### A crystal with a target minimum direct gap among crystals of space group C2/m

Among 14 crystals of space group C2/m, a crystal with a minimum direct gap of 6.1 eV is sought, with a tolerance of 0.2 eV. Each candidate is calculated in turn, using LAK in VASP. The structures were not relaxed at the level used here. They were relaxed beforehand with PBEsol. The table below gives the known mean atomic mass for every candidate.

```
candidate,mean atomic mass (u)
La3AgAu2O6,84.54
Zn2SbAsO7,39.95
Cs4NiPdAs4,99.64
CdPb5Te6,159.50
Al2O3,20.39
ScGaO3,32.54
Sn2OF5,43.55
Sc4InN5,36.47
KCu3S2,48.98
BaGeP2O8,33.33
ZnSnO3,46.42
CdPb5S6,111.73
YIn3N4,61.17
CdPb5Se6,135.19
```

Among crystals of space group C2/m, a higher mean atomic mass mostly goes with a smaller minimum direct gap, as earlier results show. The search uses this to choose the next candidate.

Sn2OF5 is calculated first. The result is 2.9 eV. Being below the target, this calls for a candidate with a lower mean atomic mass. Al2O3, at 20.39 u, gives 6.0 eV. The target was 6.1 eV, and this result lies within the tolerance. This crystal is therefore the one that was sought.